The aim is to find the share of Ca replaced by Sr at which the product of resistivity and mean free path of Ca (fcc) reaches 18.394 ×10⁻¹⁶ Ω m², within 0.700 ×10⁻¹⁶ Ω m². Calculations with PBE in Quantum ESPRESSO 7.5 answer this. Runs were possible only at the settings 0, 25, 50 and 75 %.

The first run, at 75 %, gives 20.238 ×10⁻¹⁶ Ω m². Since the first setting lies at one end of the range, a result that is too high leaves only one side open. The search moves to 25 %. This run gives 14.035 ×10⁻¹⁶ Ω m².

By a linear estimate, the target lies at roughly 60 %. The run is made at 50 %, the nearest available setting. It returns 16.689 ×10⁻¹⁶ Ω m². Between 50 % and 75 % there is no further setting to try. The target of 18.394 ×10⁻¹⁶ Ω m² falls between their results, yet neither is close enough. Of the two, 50 % comes closest with 16.689 ×10⁻¹⁶ Ω m². A straight line through both results crosses the target at roughly 62 %.